### Search over share of Se replaced by S for a target electron affinity in PbSe (single layer)

The share of Se replaced by S is sought at which PbSe (single layer) has an electron affinity of 2.789 eV (tolerance 0.010 eV). Runs are done with r2SCAN in GPAW 26.7.0. The search is confined to 0, 37.5, 50, 87.5 and 100 %, since runs are possible at these settings only.

Run 1 at 87.5 %: 2.595 eV. The result lies below the target. A second run at 50 % is made to find the direction and yields 2.782 eV. This agrees with the target within tolerance, which ends the search.